### Screening of crystals that contain hafnium by formation energy

Which of 8 crystals that contain hafnium has a formation energy of −3.31 eV/atom, within 0.10 eV/atom? The formation energy is calculated with PW91 in VASP, one candidate at a time. Earlier calculations give the volume per atom for every candidate, as shown in the following table.

```
candidate      structure  volume per atom (Å³)
HfW2         cubic Laves                18.479
Ba2ZrHfO6          Fm-3m                14.993
Hf3N4              I-43d                15.570
HfTiN2             P-6m2                10.706
HfTiO4            P4/nbm                10.560
BaHf2PbO6         P4/mmm                14.534
HfZn2        cubic Laves                16.523
HfTi3Si2Ge2           Pm                16.251
```

For crystals that contain hafnium, earlier results indicate that the formation energy is mostly higher where the volume per atom is larger. The choice of candidates follows this.

A first calculation for HfTi3Si2Ge2 gives −0.65 eV/atom. Being above the target, this calls for a smaller volume per atom. HfTiN2, at 10.706 Å³, gives −1.68 eV/atom. The result exceeds the target. The next candidate therefore has a smaller volume per atom: HfTiO4 (10.560 Å³), which gives −3.35 eV/atom. This crystal satisfies the tolerance and is the one looked for, and the search concludes after three runs.